Which of 10 crystals of space group Amm2 has a Debye temperature of 200 K, within 10 K? The Debye temperature is calculated for one candidate at a time with SevenNet-0 in SevenNet.

The volume per atom of each candidate is known from earlier calculations and is listed below.

```
candidate  volume per atom (Å³)
AuPd5Sn2                  17.02
In4As3P                   28.68
TaCo5IrMo                 12.34
Hf5TaN6                   11.53
Zr3TiSe8                  30.48
Ba2TiPbO6                 15.30
BaSrO4                    20.07
ZrHfTi6N8                 10.28
YZrPt2                    20.91
CoIr3Ru2                  13.86
```

For crystals of space group Amm2, earlier calculations indicate that the Debye temperature is mostly lower where the volume per atom is larger. The selection of candidates follows this trend. The first candidate is CoIr3Ru2, with a Debye temperature of 265 K. The result exceeds the target. The next candidate is therefore Ba2TiPbO6, whose volume per atom is larger at 15.30 Å³, and it yields 382 K. Ba2TiPbO6 does not follow the expected tendency: its result moves away from the target, so factors other than the volume per atom play a part. With the result above the target, YZrPt2 follows, having a volume per atom of 20.91 Å³, which is larger. Its result is 169 K. A linear estimate from the last two results places the target near a volume per atom of 20.09 Å³. The closest remaining candidate is BaSrO4, at 20.07 Å³, which yields 204 K. That result is within the tolerance, and this crystal is therefore the one sought.